We want to know at what biaxial strain in the (010) plane the Fermi velocity of IrRu3 (Pmm2) comes to 5.87 ×10⁵ m/s, give or take 0.01 ×10⁵ m/s. To find out, we run LDA (VWN) in FLEUR. Before running these calculations, we relaxed all structures with r2SCAN. The settings we are able to run are -1.5, -0.75, 0, +0.75 and +1.5 %, and no others.

The first run, at -1.5 %, gives 5.90 ×10⁵ m/s.

The first run used the setting at one end of the range, and its result was already too high. That leaves only the settings on one side, so the next run uses 0 %, which gives 5.82 ×10⁵ m/s.

From the last two runs, a linear estimate puts the target at roughly -0.94 %. We run at -0.75 %, as close as we can get, and obtain 5.87 ×10⁵ m/s.

The result lies within the tolerance, which completes the search.